# Progress on adjusting biaxial strain in the (0001) plane to bring the volume per atom of Pb3SeS2 (P-3m1) to a target value

At which biaxial strain in the (0001) plane does Pb3SeS2 (P-3m1) reach a volume per atom of 26.49 Å³, within 0.04 Å³? We settle this with WC calculations done in SIESTA. The calculations can be done at -3, -2, -1 and 0 % and at no other settings.

Our first calculation was done at 0 %. It gives 27.00 Å³. Our current value was too high. Physics helps here: stretching a crystal usually gives it more volume. That fixes the side of the next setting, -1 %, and the run there gave 26.76 Å³. A linear estimate from the two most recent runs gives about -2.1 %. The nearest available setting is -2 %, which yields 26.51 Å³. That meets the target of 26.49 Å³ within the tolerance, which ends the search after three runs.